Here we search for the biaxial strain in the (001) plane that gives NaSr2LaTi4O12 (P-42m) a minimum direct gap of 3.111 eV, with a tolerance of 0.005 eV, by running HSE03 calculations in the unnamed plane-wave code. The geometry of each crystal comes from an earlier relaxation with PBE, a separate method. Runs are available at -1.6, -0.8, 0, +0.8 and +1.6 % and at no other settings.

To begin, we try +0.8 %. The result is 3.025 eV. The value is below the target, but a single run does not show the direction. A second run at -0.8 % gives 3.074 eV. The straight line through our last two points crosses the target near -2.01 %. Running at -1.6 %, the closest setting, gives 3.110 eV. This is within the tolerance of the target, so the search ends here after three runs.